# Screening crystals that contain gallium for a target effective electron mass

Here we look for a crystal among 12 crystals that contain gallium with an effective electron mass of 0.142 mₑ, within 0.010 mₑ, calculating the effective electron mass with PBE+D3(BJ) in GPAW 26.7.0 candidate by candidate. Earlier calculations already give the minimum direct gap for every candidate, as listed here.

| candidate | structure | minimum direct gap (eV) |
|---|---|---|
| Ga5In3Se8 | Cm | 0.5 |
| AlGa2InS4 | P3m1 | 1.5 |
| GaS | R-3m | 1.4 |
| Al2Ga2AsP3 | Pm | 1.4 |
| GaB3P2N2 | Pmm2 | 0.6 |
| Ga2In6Se5S3 | P3m1 | 0.5 |
| GaInSe2 | Pmn2_1 | 0.5 |
| Ga3InSe2S2 | Pm | 1.0 |
| GaInTeSe | R3m | 0.4 |
| GaSe | R3m | 0.8 |
| Ga2InSe2S | Cm | 0.8 |
| Ga5InSe6 | Cm | 0.7 |

Among crystals that contain gallium, a larger minimum direct gap has mostly gone with a larger effective electron mass in earlier results. That is a useful guide for picking the next candidate.

First up is GaS, with a result of 0.187 mₑ.

Too high. Moving to a smaller minimum direct gap, the next choice is GaSe (0.8 eV), which yields 0.106 mₑ.

A straight line through the last two results puts the target at a minimum direct gap of about 1.1 eV. Of the candidates left, Ga3InSe2S2 comes nearest, at 1.0 eV, and gives 0.142 mₑ.

The result falls within the tolerance, so this crystal is the answer and no more candidates need checking.